Target band gap in crystals with the wurtzite structure: candidate search

Which of 10 crystals with the wurtzite structure has a band gap of 1.32 eV, within 0.10 eV? The band gap is calculated with RPBE in Elk for one candidate at a time. Before these calculations, all structures had been relaxed with PBE.

The table lists the mean atomic mass of each candidate, known beforehand.

| candidate | mean atomic mass (u) |
|---|---|
| MnSe | 67 |
| AlP | 29 |
| AlN | 20 |
| MgTe | 76 |
| CuCl | 49 |
| AlSb | 74 |
| MgO | 20 |
| SiC | 20 |
| MgS | 28 |
| MgSe | 52 |

For crystals with the wurtzite structure, earlier results indicate that band gaps mostly fall as mean atomic masses rise. Candidates are chosen accordingly.

SiC is calculated first: 2.36 eV.

Too high. Next is CuCl, with the higher mean atomic mass of 49 u, giving 0.70 eV.

Below target. AlP, whose mean atomic mass is lower at 29 u, gives 2.06 eV.

No remaining candidate has a mean atomic mass between 29 u and 49 u, the range implied by the results so far and by the search rule. The search therefore ends without a match. Closest value: 0.70 eV, for CuCl.